Searching crystals that contain titanium for a given Debye temperature

We look among 13 crystals that contain titanium for one whose Debye temperature is 297.4 K, to within 30.0 K. Each candidate is calculated separately with PBEsol in VASP. For every candidate, the volume per atom is available from earlier calculations. They are listed below.

| candidate | structure | volume per atom (Å³) |
|---|---|---|
| Ti6Co2NiW3 | Cmmm | 14.20 |
| BaSrHfTiO6 | F-43m | 13.11 |
| HfTi3B8 | P6/mmm | 8.76 |
| ZrTi2B6 | R-3m | 9.01 |
| Ti2CuW | P4/mmm | 14.84 |
| TiNbH4 | P4/mmm | 7.33 |
| HfTiSn2O8 | P-1 | 11.80 |
| TiTaW2 | P4mm | 16.17 |
| TiB2 | P6/mmm | 8.38 |
| Ti2RuMo2 | I4/mmm | 14.82 |
| TiTa2N3 | I4/mmm | 10.15 |
| TiCo2Mo | Cmmm | 12.48 |
| Y2Ti4AgAuO12 | Pm | 11.52 |

The choice is guided by earlier results for crystals that contain titanium, in which a larger volume per atom mostly meant a lower Debye temperature. First candidate: TiNbH4. Its Debye temperature comes out at 555.1 K. Above target. Next is ZrTi2B6, with a larger volume per atom of 9.01 Å³. Result: 1097.9 K. That is further off, although the volume per atom of ZrTi2B6 pointed the other way. So the volume per atom is only a guide. The search continues. Since that is too high, we pick a crystal with a larger volume per atom, namely TiTaW2 at 16.17 Å³. It gives 292.8 K. This is the crystal that was sought, with a value matching 297.4 K.